Which of 11 films with (010) faces that contain tin has a work function of 4.24 eV, within 0.03 eV? We answer this by calculating the work function of one candidate after another with PBEsol in VASP.

Earlier calculations provide the mean nearest-neighbour distance of each candidate, listed as follows.

| candidate | crystal structure | film | mean nearest-neighbour distance (Å) |
|---|---|---|---|
| CuAg2Sn(010) | P2_1/m | 4.6 Å | 2.707 |
| InAg2Sn(010) | P2_1/m | 9.8 Å | 2.865 |
| InSn(010) | C2/m | 6.6 Å | 3.091 |
| AuPdSn8(010) | C222 | 5.8 Å | 2.754 |
| CuAg3Sn2(010) | Immm | 6.3 Å | 2.725 |
| In3AuSn(010) | Cm | 3.5 Å | 2.894 |
| Ag2Pd3Sn(010) | C2/m | 8.3 Å | 2.721 |
| Si2GeSn(010) | Cm | 7.7 Å | 2.504 |
| In2AuSn2(010) | Fmm2 | 7.3 Å | 3.017 |
| Ag3SnP7(010) | P2_1/m | 5.5 Å | 2.280 |
| SiGeSn2(010) | Fmm2 | 10.5 Å | 2.618 |

The choice of candidates follows a trend from earlier results for films with (010) faces that contain tin: a larger mean nearest-neighbour distance mostly comes with a smaller work function. The calculation begins with CuAg2Sn(010) and yields 4.48 eV. Since the result exceeds the target, the next candidate has a larger mean nearest-neighbour distance. This is InAg2Sn(010) (2.865 Å), which gives 4.22 eV. This crystal is therefore the one sought, found after two runs.